This section asks one question. What shear strain between [1-100] and [0001] gives TaAg2SbO6 (R-3) a band gap of 1.496 eV, within 0.005 eV? Runs with PBE in ABINIT 10.8.3 settle it. The available settings are 0, +1.8, +3.6 and +5.4 %. No others can be used.

The search begins at 0 %, with a result of 1.587 eV. The search started from an extreme setting. That run gave a value that was too high. All remaining settings therefore lie on one side. The next choice was +3.6 %, which gave 1.557 eV.

The step helped but was too small. Going on to +5.4 % gives 1.494 eV. The search ends here. The setting +5.4 % gives 1.494 eV, which meets the target.

The following table gives every run, in the order of calculation.

```
strain (%)	band gap (eV)
0	1.587
3.6	1.557
5.4	1.494
```